I used r2SCAN+rVV10 in the unnamed plane-wave code to find which of 12 cobalt-doped crystals reaches a maximum gap near the Fermi level of 1.192 eV. The tolerance was 0.080 eV, and each run covered one candidate.

I looked up the change in volume per atom for each candidate in earlier calculations. The table below lists them.

| candidate | crystal structure | defect | change in volume (%) |
|---|---|---|---|
| BaCu2O2 | I4_1/amd | Co-doped, cell of 30 atoms | 0.224 |
| GeSe | Pnma | Co-doped, cell of 32 atoms | −0.203 |
| HfS2 | CdI2 type | Co-doped, cell of 27 atoms | −3.955 |
| S | P3_221 | Co-doped, cell of 27 atoms | −1.169 |
| C | diamond | Co-doped, cell of 54 atoms | 2.590 |
| SrTiO3 | I4/mcm | Co-doped, cell of 40 atoms | −0.371 |
| Sb2Te3 | R-3m | Co-doped, cell of 35 atoms | −2.197 |
| Al2O3 | R-3c | Co-doped, cell of 70 atoms | 0.008 |
| Ge | P6_3/mmc | Co-doped, cell of 48 atoms | −0.794 |
| NiO2 | CdI2 type | Co-doped, cell of 54 atoms | −0.018 |
| ScNiSb | half-Heusler | Co-doped, cell of 48 atoms | −0.009 |
| GaSe | P-6m2 | Co-doped, cell of 32 atoms | −1.362 |

I went by a trend seen in earlier results for cobalt-doped crystals. Those with a larger change in volume per atom mostly have a larger maximum gap near the Fermi level.

The first candidate is Co-doped Sb2Te3. Its maximum gap near the Fermi level comes out as 0.218 eV. The result is below the target. I moved to a crystal with a larger change in volume per atom, Co-doped SrTiO3 with −0.371 %. It comes out at 1.125 eV. That matches the target of 1.192 eV. The search ends with this crystal, after two runs.